This search varies the biaxial strain in the (111) plane for Ba2YNbO6 (Fm-3m). The target is a density of 5.86 g/cm³, give or take 0.01 g/cm³. The calculations use LAK in VASP 6.6.1. Runs are possible only at -2, -1, 0, +1 and +2 %.

The first run, at 0 %, gives 5.84 g/cm³. The value so far is too low. We know that stretching a crystal usually lowers its density. This points to -2 % as the next setting. It gives 5.98 g/cm³. The target lies between the results at -2 % and 0 %. The next run is at -1 %, between the two. It gives 5.91 g/cm³. Between -1 % and 0 % the result passes the target of 5.86 g/cm³. Still, neither setting comes within the tolerance. We report 0 %, with 5.84 g/cm³, as the closest. The target would be reached at about -0.3 % on a straight line between them.